Problem: which of the 8 crystals that contain antimony has a maximum atomic spin moment of 3.02 μB, to within 0.02 μB? The maximum atomic spin moment is calculated with LDA in GPAW 26.7.0, one candidate at a time.

The candidates and their mean nearest-neighbour distances, as found in earlier calculations, are given in the table.

| candidate | mean nearest-neighbour distance (Å) |
|---|---|
| LaMn2BiSb (P3m1) | 2.694 |
| MnPtSb (half-Heusler) | 2.633 |
| Mn2Co4GeSb (R-3m) | 2.415 |
| MnCoSb (half-Heusler) | 2.449 |
| MnNiSb (half-Heusler) | 2.487 |
| Mn2Co4SnSb (R-3m) | 2.518 |
| CaMn2BiSb (P3m1) | 2.662 |
| Mn2Co4SiSb (R-3m) | 2.358 |

Among crystals that contain antimony, a larger mean nearest-neighbour distance has mostly gone with a larger maximum atomic spin moment in earlier results, and we use this to choose.

1. Starting with MnNiSb, the calculated maximum atomic spin moment is 3.41 μB.
2. Since the value exceeds the target, we choose a smaller mean nearest-neighbour distance: Mn2Co4SiSb (2.358 Å), which gives 2.89 μB.
3. From the last two results, a straight line places the target at about 2.390 Å in mean nearest-neighbour distance. We take Mn2Co4GeSb (2.415 Å) and obtain 3.01 μB.

We have found the crystal matching 3.02 μB, after three runs.